Goal: the isotropic strain at which ZnSiP2 (chalcopyrite) has an energy above the undeformed crystal of 38 meV/atom, within 2 meV/atom. Calculations with PBE in the unnamed plane-wave code. Runs are possible only at +0.75, +1.5, +2.25 and +3 %.

Beginning at +0.75 %: 2 meV/atom. The result so far is too low, and the energy rises as the crystal is deformed further. +2.25 % is therefore next and gives 21 meV/atom.

The step went the right way but not far enough. +3 % gives 37 meV/atom. This lies within tolerance. No further runs are needed.